Reaching a wanted in-plane stress in Sr2TiO4 (I4/mmm): a scan of the biaxial strain in the (110) plane

At which biaxial strain in the (110) plane does the in-plane stress of Sr2TiO4 (I4/mmm) come to −6.6 GPa, within 0.6 GPa? This is answered with calculations using LAK in VASP. At settings other than -2, -1, +1 and +2 %, no runs could be done.

A first run at +1 % results in 2.8 GPa. Up to this point the value was too high. It is known that more stretching needs more tensile stress, so the search moved to −1 % and obtained −3.0 GPa. A linear estimate from the last two runs puts the target at about −2.2 %, so the next run is at −2 %, the nearest setting available. It gives −6.3 GPa. This meets the target within the tolerance, which ended the search.